# Tuning the ionisation energy of InAlSb2 (P3m1) by thickness of a film with (11-20) faces

Goal: find the thickness of a film with (11-20) faces that brings the ionisation energy of InAlSb2 (P3m1) to 5.23 eV within 0.02 eV, using HSE06@PBE calculations in GPAW. I did not relax the structures in this step. They had been relaxed with PBEsol beforehand. Runs are available only at 4.5, 6.7, 8.9 and 11.2 Å.

My first setting was 8.9 Å, which gives 5.16 eV.

Too low. A single run gives no direction, so I added a run at 4.5 Å and got 5.48 eV.

Since the target falls between the values at 4.5 Å and 8.9 Å, I chose 6.7 Å, which lies between them, and got 5.24 eV.

This is close enough to the target of 5.23 eV, and the search ends after three runs.